At what biaxial strain in its plane does the ionisation energy of SnS2 (single layer) come to 7.021 eV, within 0.010 eV? Calculations with PBEsol in SIESTA provide the answer. Only a fixed set of settings could be run, namely 0, +0.75, +1.5 and +3 %.

A first run at +1.5 % resulted in 6.922 eV. Too low a value and no indication of direction led to a second run, at +3 %, which yielded 7.016 eV. Since this value lies within the tolerance, no further runs were needed, and the search took two runs in total.